Target volume per atom of W3MoTe4Se4 (Pmm2): scan over strain along [001] under uniaxial stress

The question was at which strain along [001] under uniaxial stress the volume per atom of W3MoTe4Se4 (Pmm2) would come to 23.56 Å³, with a tolerance of 0.02 Å³. Calculations with PET-MAD-S 1.6+D3(BJ) in UPET were used to answer it. Only the settings -1, 0, +1 and +2 % were accessible to the calculations.

A first run was made at 0 %. It gave 23.38 Å³. The value at that point was too low. Since stretching a crystal usually gives it more volume, the next run used +1 %, which gave 23.51 Å³. The change was in the right direction but too small, so we went on to +2 % and obtained 23.57 Å³. This met the requirement, and no further runs were made.